We look for the share of Ba replaced by Sr at which BaLiP (P6_3/mmc) has a longitudinal speed of sound of 5.26 km/s (to within 0.05 km/s), using PBEsol in VASP. Runs can be performed at 0, 25, 50, 75 and 100 %, but not at any intermediate setting.

At 25 %, the first result is 4.81 km/s.

This is too low, and one run does not show which way to go, so we try 75 %, which gives 5.26 km/s. This meets the target: at 75 %, the result is 5.26 km/s, after two runs.